The target is a volume per atom of 12.219 Å³ ± 0.009 Å³ for BaNb3O6 (R3m). The strain along [0001] under uniaxial stress is varied, and each setting is evaluated with PBEsol in the unnamed code. Of all conceivable settings, runs are possible only at -1, -0.5, 0, +0.5 and +1 %.

The first run, at +1 %, gave 12.246 Å³. Because stretching a crystal usually gives it more volume, a result that is too high indicates on which side the next setting lies. +0.5 % was therefore run, giving 12.202 Å³. Between +0.5 % and +1 %, two adjacent settings, the target of 12.219 Å³ is crossed, but neither result is close enough to it. The nearest value is 12.202 Å³, for +0.5 %. By linear interpolation, the target would be reached at about +0.69 %.